Which of 11 crystals that contain chlorine has a volume per atom of 17.00 Å³, within 0.60 Å³? The volume per atom is calculated with PBE+D3(BJ) in SIESTA, one candidate at a time. Each candidate's mean atomic mass is known beforehand and listed below.

```
candidate,mean atomic mass (u)
NaCl (rock salt),29.22
GaAuCl4 (C2/m),68.08
RbK5Cl6 (C2/m),41.14
Li5BrCl4 (I4/mmm),25.64
Mg2PCl (R3m),28.76
RbNaCl2O8 (R3m),25.61
KCl (rock salt),37.27
CsCl (rock salt),84.18
GaCuCl4 (C2/m),45.84
In2NCl (R3m),69.77
GaAgCl4 (C2/m),53.23
```

For crystals that contain chlorine, earlier results link a higher mean atomic mass mostly to a larger volume per atom. The search uses this to choose candidates.

1. The search starts with GaAuCl4, whose volume per atom comes out as 23.21 Å³.
2. This is too high, so a crystal with a lower mean atomic mass comes next: GaAgCl4, with 53.23 u. It gives 23.22 Å³.
3. With GaAgCl4, the result moves away from the target despite its mean atomic mass. The search proceeds. Since the value is too high, the search moves to a lower mean atomic mass: RbK5Cl6 (41.14 u), giving 31.59 Å³.
4. The result for RbK5Cl6 goes the wrong way, showing that mean atomic mass is not all that counts. The search continues. To bring the value down, RbNaCl2O8 with a lower mean atomic mass (25.61 u) is calculated next: 17.10 Å³.

The result is within the tolerance, and this crystal is the one sought.